This section looks for the isotropic strain that brings the shortest interatomic distance of ZnSnAs2 (chalcopyrite) to 2.490 Å within 0.004 Å. Each run is a PBEsol calculation in the unnamed code. You can pick from 0, +0.75, +1.5, +2.25 and +3 %, and no other settings are possible for the runs.

Starting at +0.75 %, we obtain 2.470 Å. We know that stretching the lattice lengthens the bonds. With the current value too low, that points towards +2.25 %, and the run there gives 2.512 Å. The linear estimate from the last two runs is about +1.46 %. At +1.5 %, the nearest available setting, we get 2.491 Å. This value is close enough to the target, and we stop after three runs.

The table below lists every run described above, in the order in which it was made.

```
strain (%),shortest distance (Å)
0.75,2.470
2.25,2.512
1.5,2.491
```